The target was a uniaxial stress of 1.9 GPa, within 0.4 GPa, for CdSn2O3 (C2/m), to be reached by choosing the strain along [010] under uniaxial stress. The calculations were done with r2SCAN+D3(BJ)-ATM in the unnamed code. The settings open to the runs were limited to -2.4, -1.2, +1.2 and +2.4 %.

The starting point was −1.2 %, where the value came out as −1.9 GPa.

The last value was too low. The next setting, +1.2 %, was taken from the side indicated by the fact that more stretching needs more tensile stress, and the run gave 1.8 GPa. That value was close enough to 1.9 GPa, and the search stopped there, having taken two runs.